**Crystals of four elements screened by minimum direct gap**

Calculations with HSE06 in VASP 6.6.1 were made for one candidate after another, to find among 10 crystals of four elements one with a minimum direct gap of 0.955 eV within 0.200 eV. The geometries used here came from an earlier relaxation with PBEsol.

The table below gave the known mean atomic mass of each candidate.

| candidate | mean atomic mass (u) |
|---|---|
| AgH2ClO (Cmcm) | 32.3 |
| SrPb2P2O8 (R-3m) | 53.2 |
| GaInCu2Se4 (I-4) | 78.4 |
| Cd4TeSe2S (P3m1) | 95.9 |
| CdHgTeSe (P3m1) | 129.9 |
| Cu2HgSnS4 (I-4) | 71.8 |
| HfTiPb2O6 (P2_1/c) | 73.7 |
| YScH6O6 (P-6) | 16.9 |
| Mg2Cd4Se3S3 (P3m1) | 69.3 |
| HfAg4Se2S2 (P-42_1m) | 92.4 |

In earlier results for crystals of four elements, those with a higher mean atomic mass had mostly shown a smaller minimum direct gap. The candidates were selected on this basis.

1. The first candidate, HfAg4Se2S2, gave a minimum direct gap of 2.380 eV.
2. The result exceeded the target, and CdHgTeSe, whose mean atomic mass was 129.9 u, was chosen for its higher mean atomic mass. It gave 0.161 eV.
3. This was too low, so a crystal with a lower mean atomic mass came next: Cd4TeSe2S, with 95.9 u. It gave 0.774 eV.

This was the crystal that had been looked for, and the search ended.